Looking through crystals that contain copper for the right Debye temperature

Here is the search for a Debye temperature of 237.93 K, within 8.00 K, among 13 crystals that contain copper. Each candidate was calculated in turn with PET-MAD-S 1.6 in UPET. For guidance I had the mean atomic mass of all candidates already, as in this table.

```
candidate,structure,mean atomic mass (u)
TiCu4Ag,F-43m,68
Al2CdCu,P-3m1,57
Cu4IBr3,P-43m,78
CuSiP2,I-42d,38
Cu3SbS4,Amm2,55
Al3Ga3Cu2,P-4m2,52
YCuS2,I-42d,54
CuAu3Sn4,P2/m,141
CaZnCu4,Cmmm,60
InCuSeS,Pmm2,72
Be2GaCuS4,I-42m,35
MgCu7Se2S6,P3m1,51
ZnCu2PbSe2S2,Fmm2,78
```

Earlier results for crystals that contain copper show that those with a higher mean atomic mass mostly have a lower Debye temperature, so I used that to guide the choice.

1. Al3Ga3Cu2 came first and gave 254.54 K.
2. With the result too high, Al2CdCu came next because of its higher mean atomic mass (57 u). It gave 299.24 K.
3. That moved away from the target. So for Al2CdCu the mean atomic mass alone doesn't decide it. With the result too high, Cu4IBr3 came next because of its higher mean atomic mass (78 u). It gave 173.16 K.
4. The last two results, joined by a straight line, point to a mean atomic mass of about 67 u. Among those left, TiCu4Ag is closest with 68 u. Its result was 384.73 K.
5. Since the result was too high, I moved to a crystal with a higher mean atomic mass, InCuSeS (72 u), and got 244.44 K.

That matches the target of 237.93 K, so the search among the crystals ended here after five runs.